Calculations with PBE+D3(BJ) in GPAW are used to find the strain along [0001] under uniaxial stress that brings the minimum direct gap of WSe2 (P6_3/mmc) to 1.54 eV, within 0.01 eV. Calculations can be done at -3.6, -2.4, -1.2 and 0 % and at no other setting.

Starting at -3.6 %, the result is 1.48 eV. A value that is too low at the outermost setting leaves a single direction open. The search therefore continues with -1.2 % and obtains 1.54 eV. The result lies close enough to 1.54 eV, so the search stops after two runs.